Using AM05+U in VASP, the effective hole mass of 9 crystals that contain zinc is calculated one at a time until one comes to 0.479 mₑ, within 0.020 mₑ.

We already have the minimum direct gap of each candidate from earlier calculations. I have listed them here:

| candidate | minimum direct gap (eV) |
|---|---|
| Zn2Pb2SeS3 (P3m1) | 1.201 |
| Mg2ZnO3 (P-3m1) | 3.727 |
| ZnSe (zinc blende) | 1.891 |
| Zn3CdSe2S2 (P3m1) | 1.590 |
| Zn3HgSe2S2 (P3m1) | 0.939 |
| Zn2Hg2SeS3 (P3m1) | 0.399 |
| Zn2Cd2SeS3 (P3m1) | 1.436 |
| Mg2Zn2SeS3 (P3m1) | 2.264 |
| MgZnO2 (P4/mmm) | 3.263 |

In earlier results for crystals that contain zinc, the ones with a larger minimum direct gap were mostly also the ones with a larger effective hole mass, and that guided the order of the search.

I started with Zn3CdSe2S2, which gave 0.344 mₑ. Too low, so the search moved to a larger minimum direct gap. The next candidate, Mg2Zn2SeS3 with 2.264 eV, gave 0.477 mₑ. With 0.477 mₑ, Mg2Zn2SeS3 meets the target of 0.479 mₑ. In all, this took two runs.